The aim of this series is to determine at which biaxial strain in the (001) plane the strain normal to the plane of InCuSe2 (P-4m2) reaches −2.904 %, within 0.300 %. Calculations with PBEsol in VASP 6.6.1 are used to answer this. The runs are restricted to -2, -1, +1 and +2 %, and no other settings are available.

The initial run was made at −2 % and produced 2.640 %. It is established that a crystal that is stretched in a plane usually gets thinner across it. Given that the value so far is too high, the next setting to examine is +1 %, and its result is −1.365 %. On a straight-line estimate through the last two results, the target lies at about +2.2 %. The next run was therefore made at +2 %, the nearest possible setting, and gave −2.743 %. The result is within the tolerance, so no further runs are required.